## Share of Pd replaced by Ag needed for a given volume per atom in Co5Pd2 (R-3m)

Which share of Pd replaced by Ag gives Co5Pd2 (R-3m) a volume per atom of 13.017 Å³, within 0.030 Å³? Runs with PBE in the unnamed plane-wave code settle it. Runs are possible only at the following settings: 0, 25, 50, 75 and 100 %.

The first run, at 50 %, gives 12.694 Å³. That is too low, and one run does not show which way to go. A second run at 0 % gives 12.387 Å³. The last step moved away from the target, so the search turns to 75 % on the other side. It gives 12.848 Å³. The last step moved toward the target but fell short. A run further on, at 100 %, gives 13.013 Å³. That result is close enough to 13.017 Å³. The search stops after four runs.

The table below lists all runs in the order they were made.

```
share replaced (%)  volume per atom (Å³)
50                                12.694
0                                 12.387
75                                12.848
100                               13.013
```